Searching crystals of three elements for a target Young's modulus

Target: a Young's modulus of 90.0 GPa, within 5.0 GPa, among 15 crystals of three elements. Candidates are computed one by one using SevenNet-0 in SevenNet. The table lists the volume per atom of each candidate, taken from earlier calculations.

| candidate | volume per atom (Å³) |
|---|---|
| Al3SbAs2 (I-4m2) | 25.472 |
| K4TeO5 (P-1) | 17.713 |
| Li3SbO4 (I4/mmm) | 9.630 |
| MgCoAu (Amm2) | 15.697 |
| ScNi2Ge2 (I4/mmm) | 15.115 |
| ScTaO4 (C2/m) | 14.036 |
| AgAu3Pd2 (C2/m) | 17.147 |
| BaSrO4 (Amm2) | 20.074 |
| TiAlO3 (R32) | 9.713 |
| NbPt2Mo5 (P-4m2) | 16.187 |
| BeWO4 (F-43m) | 20.710 |
| NiCu3Pt2 (Cm) | 13.026 |
| Li2ZnGe (Cmcm) | 17.015 |
| FePI (Pmn2_1) | 18.219 |
| MnCdSe2 (I-42d) | 27.818 |

Earlier results for crystals of three elements show that those with a larger volume per atom mostly have a lower Young's modulus, which guides the choice.

First up is NiCu3Pt2: 152.3 GPa.

Above the target, hence FePI next, whose volume per atom of 18.219 Å³ is larger. Result: 89.5 GPa.

That matches 90.0 GPa within tolerance, and this crystal is the one looked for, found after two runs.